One at a time, 12 crystals of space group P4/mmm are examined with PBE in ABINIT to find a crystal whose formation energy comes to −0.419 eV/atom, within 0.100 eV/atom.

Earlier calculations provide the mean nearest-neighbour distance of each candidate, as listed below.

| candidate | mean nearest-neighbour distance (Å) |
|---|---|
| NbAlRu2 | 2.670 |
| TiAlRu2 | 2.633 |
| K5ICl4 | 3.254 |
| TaNb | 2.765 |
| Ba2ZrTiO6 | 2.192 |
| LiZr2BiO6 | 2.225 |
| Ba2TaGaO6 | 2.157 |
| TiSnPb2O6 | 2.154 |
| SnPbSeS | 3.015 |
| Cs2IBr | 3.891 |
| WMoSi4 | 2.608 |
| GaTlBi2 | 3.420 |

Earlier results for crystals of space group P4/mmm show that those with a larger mean nearest-neighbour distance mostly also have a higher formation energy, and this guides the choice among the candidates. The first calculation, for TiSnPb2O6, yields −1.771 eV/atom. The last result lies below the target, which points to a crystal with a larger mean nearest-neighbour distance. TaNb, at 2.765 Å, produces 0.158 eV/atom. The target should lie near a mean nearest-neighbour distance of 2.582 Å, by a straight line through the last two results. WMoSi4 has 2.608 Å, the nearest value left. The calculation gives −0.411 eV/atom. With this value close to −0.419 eV/atom, the search has found its crystal after three runs.